To find which of 12 crystals that contain fluorine has a Young's modulus of 32.70 GPa within 2.00 GPa, we run PBEsol calculations in Quantum ESPRESSO, one candidate at a time. Earlier calculations give the volume per atom of each candidate, as listed below.

```
candidate  structure  volume per atom (Å³)
Cs2NaYF6       Fm-3m                18.257
SrCdF4          R-3m                14.448
K4HF3          Pm-3m                18.985
CaF2            Pnma                12.171
Cs3LiF4        Pm-3m                23.851
Cs3RbF4        Pm-3m                25.351
CdPb3F8        Pm-3m                15.929
CsRbF2        P4/mmm                24.366
PbF2        fluorite                17.093
Na4H3F         Pm-3m                13.360
AlF3            R-3c                11.189
CsF         P6_3/mmc                31.608
```

The choice is guided by earlier results for crystals that contain fluorine: those whose volume per atom is larger mostly have a Young's modulus that is lower.

Our first calculation, for AlF3, yields 114.80 GPa.

The last result is too high, which points to a crystal with a larger volume per atom. For CsF, with 31.608 Å³, we get 12.76 GPa.

A linear estimate through the two most recent results gives a volume per atom of about 27.618 Å³. Of the candidates still available, Cs3RbF4 lies nearest at 25.351 Å³, and its result is 29.65 GPa.

The last two results, joined by a straight line, suggest a volume per atom of about 24.221 Å³. The closest remaining match is CsRbF2, with 24.366 Å³, giving 31.52 GPa.

This crystal fits the target of 32.70 GPa, which ends the search.